Progress report: biaxial strain in the (001) plane and the mean nearest-neighbour distance of Si3SnO8 (Cmmm)

For Si3SnO8 (Cmmm), I want to know at which biaxial strain in the (001) plane the mean nearest-neighbour distance equals 1.848 Å to within 0.002 Å. I run LAMMPS with rigid-ion Morse at a series of settings to find out. I have set up calculations at -1, 0, +1 and +2 % only. Settings between these values are not possible.

I started at +1 %, which gives 1.841 Å. The value so far was too low. Since stretching a crystal usually moves its atoms apart, I moved to +2 %, on the side this points to, and obtained 1.848 Å. This meets the target within the tolerance, so I concluded the search after two runs.